At which pressure does the volume per atom of Hf2N (rutile) reach 14.750 Å³, within 0.050 Å³? Calculations with r2SCAN in VASP 6.6.1 can answer this. Runs were possible at a fixed set of settings only. These were 0, 4, 8 and 16 GPa.

A first calculation at 0 GPa gives 15.253 Å³. The current value is too high. Here the physics helps, since pressure lowers the volume per atom. The next setting is therefore 4 GPa. It gives 14.973 Å³. A linear estimate from the last two results points to about 7.2 GPa. We run the closest setting, 8 GPa, and get 14.720 Å³. That is within the tolerance, and the search ends.